## Finding a crystal with a chosen volume per atom among crystals of space group P-3m1 that contain sulfur

Consider 12 crystals of space group P-3m1 that contain sulfur. Using CHGNet 0.3.0 in the chgnet package, we calculate the volume per atom candidate by candidate until one reaches 22.87 Å³ within 0.50 Å³. Each candidate is listed below together with its mean atomic mass, which is known beforehand.

| candidate | mean atomic mass (u) |
|---|---|
| Ba2TiNbS6 | 60.78 |
| Pb6SeS5 | 123.54 |
| Gd2SO2 | 75.71 |
| NaCrS2 | 34.78 |
| LiCrS2 | 30.76 |
| Cd3Se2S | 87.87 |
| Zr2SN2 | 48.50 |
| Pb3Se2S | 135.27 |
| MgCu2SnS4 | 49.79 |
| Cs2BaZrS4 | 77.83 |
| Sn3Se2S | 91.02 |
| Ba2ZrVS6 | 60.92 |

For crystals of space group P-3m1 that contain sulfur, earlier results indicate that mean atomic mass and volume per atom mostly rise together: those with a higher mean atomic mass tend to have a larger volume per atom. We let this steer the search. For Ba2TiNbS6, our first candidate, the result is 23.75 Å³. The value lies above the target, so the next candidate should have a lower mean atomic mass. We take MgCu2SnS4, with 49.79 u, and obtain 23.01 Å³. This crystal is therefore the one we were looking for.